# Search over biaxial strain in the (0001) plane for a specified mean nearest-neighbour distance of Y2CdP2Br2 (R3m)

The task is to find the biaxial strain in the (0001) plane at which the mean nearest-neighbour distance of Y2CdP2Br2 (R3m) reaches 2.6630 Å, to within 0.0020 Å. Calculations with PET-MAD-S 1.6 in UPET are used to answer it. Only the settings -1.5, -0.75, 0, +0.75 and +1.5 % are available for calculation.

The first run, at 0 %, gives 2.6673 Å. Because stretching a crystal usually moves its atoms apart, a value that is too high points towards −0.75 %. That setting is run next and yields 2.6568 Å. The search ends without a match. Settings −0.75 % and 0 % are adjacent and bracket the target of 2.6630 Å, yet both fall outside tolerance. 0 % comes closest with 2.6673 Å, and linear interpolation places the target at roughly −0.31 %.